This section looks for the biaxial strain in the (001) plane that brings the strain normal to the plane of AgBiO2 (Pmc2_1) to 3.040 % within 0.300 %. Each run is a PBE calculation in VASP. You can pick from -2, -1, +1 and +2 %, and no other settings are possible for the runs.

Starting at +1 %, we obtain -1.584 %. We know that a crystal that is stretched in a plane usually gets thinner across it. With the current value too low, that points towards -1 %, and the run there gives 1.584 %. A straight line through the last two runs reaches the target at about -1.9 %. The nearest setting available is -2 %, which gives 3.095 %. This is within the tolerance of the target, so the search stops here.